This search asks which of 12 crystals that contain aluminium reaches an electronic permittivity of 4.5, with a tolerance of 0.2. The calculations use PBE+D3(BJ) in VASP 6.6.1 and treat the candidates one by one.

Earlier calculations have already provided the band gap for every candidate, as shown in the table below.

| candidate | band gap (eV) |
|---|---|
| LiAlBr4 (Cmmm) | 2.39 |
| AlN (wurtzite) | 4.24 |
| AlAs (wurtzite) | 1.71 |
| MgAl2Se2S2 (R-3m) | 2.32 |
| Al2S3 (P-3m1) | 1.03 |
| AlBPN (R3m) | 0.77 |
| AlBiO3 (cubic perovskite) | 1.59 |
| AlClO (Pmmn) | 5.78 |
| AlPS4 (I222) | 2.28 |
| Al2SeS (P-3m1) | 1.22 |
| AlHO2 (Pmn2_1) | 5.97 |
| AlBiO3 (R3c) | 2.83 |

For crystals that contain aluminium, earlier results suggest that a larger band gap usually goes together with a lower electronic permittivity. This gives us a useful hint about which candidate to try next.

1. For Al2SeS, the first candidate, the result is 6.4.
2. This is too high, so we next try a crystal with a larger band gap: AlBiO3 (R3c), whose band gap is 2.83 eV. It gives 6.2.
3. The result is too high. Following our rule, we turn to AlN, which has a larger band gap of 4.24 eV, and obtain 4.5.

So this is the crystal we were looking for, with a result close enough to 4.5. The search took three runs.